## Among crystals of three elements, a crystal with a given volume per atom

Here 13 crystals of three elements are searched for a volume per atom of 16.26 Å³, within 0.50 Å³, with one candidate at a time calculated by PBEsol in VASP 6.6.1.

Each candidate's mean atomic mass is known beforehand and appears in the table below.

| candidate | structure | mean atomic mass (u) |
|---|---|---|
| Cd2AgAu | Pmm2 | 132.41 |
| Mo2Si5C7 | R3m | 29.74 |
| CuSiSb2 | P4/mmm | 83.79 |
| PbSnS2 | Pmmm | 97.51 |
| Hf4WC5 | R-3m | 95.79 |
| ZnBe3O4 | I-42m | 19.55 |
| WMoN2 | P-6m2 | 76.95 |
| MgHg2Se3 | Immm | 110.40 |
| Mg3ZnS4 | Pm-3m | 33.32 |
| NaCr3N | P-4m2 | 38.60 |
| GaSb2N3 | Cm | 59.21 |
| HfSiGe | C2/c | 93.07 |
| LuTiGe | P4/nmm | 98.49 |

Among crystals of three elements, a higher mean atomic mass has mostly gone with a larger volume per atom in earlier results, and this guides the search.

1. Calculated first, ZnBe3O4 gives 7.96 Å³.
2. With the result below the target, WMoN2 is chosen for its higher mean atomic mass of 76.95 u. It gives 10.03 Å³.
3. Next, because the value is too low, comes MgHg2Se3, whose mean atomic mass of 110.40 u is higher. Its result is 22.33 Å³.
4. Linear estimation from the last two results suggests a mean atomic mass of about 93.89 u. Nearest among those left is HfSiGe, with 93.07 u, which gives 16.46 Å³.

The crystal thus meets the target within the tolerance, and the search ended.